This search looks for a crystal with an electron affinity of 3.915 eV, within 0.030 eV, among 12 films that contain gallium. Each candidate in turn gets a PBE calculation in GPAW 26.7.0. Earlier calculations give the band gap of each candidate, as listed below.

```
candidate        crystal structure    film  band gap (eV)
Al2GaP3(100)                 I-4m2   3.9 Å            2.2
GaIn2As3(100)                 Imm2   6.4 Å            0.5
AlGa2SbAs2(100)              I-4m2   8.4 Å            0.8
Ga2SbAs(11-20)                P3m1   4.2 Å            1.5
GaCuAsBr(11-20)                R3m   6.1 Å            1.0
Ga3Sb2As(11-20)               P3m1   4.3 Å            1.1
GaP(11-20)                wurtzite   3.9 Å            2.0
Ga2InAs3(010)                 Imm2  12.5 Å            0.7
BaGaCuP2(100)                I-4m2   7.9 Å            0.3
AlGa2Sb3(100)                I-4m2   6.6 Å            0.1
Ga2Te3(010)                     Cc   6.4 Å            0.6
Al2GaAs2P(010)                  Cm  10.0 Å            0.9
```

The search draws on earlier results for films that contain gallium, which show that a larger band gap mostly comes with a smaller electron affinity.

The first candidate is GaIn2As3(100), with an electron affinity of 4.441 eV. Too high, so we turn to Ga2SbAs(11-20), whose band gap of 1.5 eV is larger. It gives 3.725 eV. The last two results suggest, by a linear estimate, a band gap of about 1.2 eV, so the next candidate is Ga3Sb2As(11-20) (1.1 eV). Its result is 3.869 eV. From a straight line through the two latest points, the target lies at a band gap of about 1.0 eV. Among the rest, GaCuAsBr(11-20) with 1.0 eV is closest. It returns 4.271 eV. After four runs, the search stops without a crystal that meets the target of 3.915 eV. The trend in the results and the guiding rule point to band gap between 1.0 eV and 1.1 eV. No remaining candidate lies in that interval. Ga3Sb2As(11-20) comes closest, with 3.869 eV.